## Tuning the minimum direct gap of Sc2Al2InN5 (R-3m) by strain along [0001] under uniaxial stress

Which strain along [0001] under uniaxial stress brings the minimum direct gap of Sc2Al2InN5 (R-3m) to 2.102 eV, within 0.010 eV? PBEsol calculations in VASP 6.6.1 are made at several settings to find out. The available settings are limited to -1, 0, +1 and +2 %.

Starting at 0 % gives a value of 2.250 eV. Too high, but the direction is not yet known, so the next run is at +2 %. It gives 2.095 eV. The value is close enough to the target, so no further run is needed. The search took two runs. Interpolating between the runs places exactly 2.102 eV at about +1.91 %.